In this example we had 12 crystals of space group I-4m2 and wanted to find one with a band gap of 2.149 eV, within 0.200 eV. We calculated the band gap with G0W0@PBEsol in VASP, one candidate at a time. We did not relax the structures in this step. They had already been relaxed with PBEsol. The table below lists the mean atomic mass of each candidate, which was already known before the search.

| candidate | mean atomic mass (u) |
|---|---|
| Hf2TiSiO8 | 46.7 |
| GaB2PN2 | 25.1 |
| Al2InSb3 | 89.0 |
| Al2GaAs3 | 58.1 |
| AlIn2Sb3 | 103.7 |
| Al2GaN3 | 27.6 |
| AlIn2As3 | 80.2 |
| ZrHfO4 | 55.6 |
| Ga3SbP2 | 65.5 |
| YV2BiO8 | 44.0 |
| AlGa2SbAs2 | 73.0 |
| LaTaSi2O8 | 42.0 |

Our choice was guided by earlier results for crystals of space group I-4m2. In those, a higher mean atomic mass had mostly come with a smaller band gap. We started with AlIn2As3. Its band gap was 0.949 eV. The last value was too low, so we looked for a lower mean atomic mass. With 65.5 u, Ga3SbP2 fit, and it gave 1.140 eV. Too low. We moved to a crystal with a lower mean atomic mass and chose ZrHfO4, at 55.6 u. Its result was 5.990 eV. Using a linear estimate from the last two results, we expected the target at a mean atomic mass of about 63.4 u. Among the remaining candidates, Al2GaAs3 was nearest, at 58.1 u. It gave 1.890 eV. This search did not find a crystal, and it is worth seeing why it stopped. The results so far, read through the search rule, placed the wanted mean atomic mass between 55.6 u and 58.1 u, and no untried candidate lay in that range. The closest one was Al2GaAs3, with 1.890 eV. In total the search took four runs.